Among 11 crystals that contain oxygen, we calculate the bulk modulus of one candidate at a time with MACE-MPA-0 in MACE, looking for one within 4 GPa of 110 GPa.

Earlier calculations already give the formation energy of each candidate, as listed below.

```
candidate,structure,formation energy (eV/atom)
GaInAg2O4,C2/m,-1.2561
NbPbO3,cubic perovskite,-2.0688
HfNbO4,Cmmm,-3.0983
Al8C4S3O,R3m,-0.7155
TiSiPb2O6,Fm-3m,-2.2181
CsRbNa4B2O6,Pmm2,-2.0663
YTaGe2O8,I-4m2,-2.5215
In2Ag3BiO6,C2/m,-1.0877
La2SiGeO7,Cm,-3.0501
ZrSO,P2_13,-2.5531
Sc4ZnCdO8,F-43m,-3.0138
```

The choice is guided by a pattern seen earlier in crystals that contain oxygen. Those whose formation energy is higher mostly have a lower bulk modulus. First up is HfNbO4, and its bulk modulus is 210 GPa. The value lies above the target. A crystal with a higher formation energy should help, so GaInAg2O4 (−1.2561 eV/atom) is next, giving 112 GPa. That matches the target of 110 GPa, so this crystal is the one the search was after.